Which biaxial strain in the (001) plane gives Hf2TiSe3S3 (Cm) a density of 5.967 g/cm³, within 0.010 g/cm³? Runs with PET-MAD-S 1.6+D3(BJ) in UPET settle it. Runs are possible only at the following settings: -1.5, -0.75, 0, +0.75 and +1.5 %.

The search starts at -1.5 %, with a result of 6.171 g/cm³. So far the result is too high. Because stretching a crystal usually lowers its density, the search moves to 0 %, which gives 6.035 g/cm³. A straight line through the last two runs reaches the target at about +0.75 %. The nearest available setting is +0.75 %, which gives 5.971 g/cm³. This is within the tolerance of the target, so the search ends.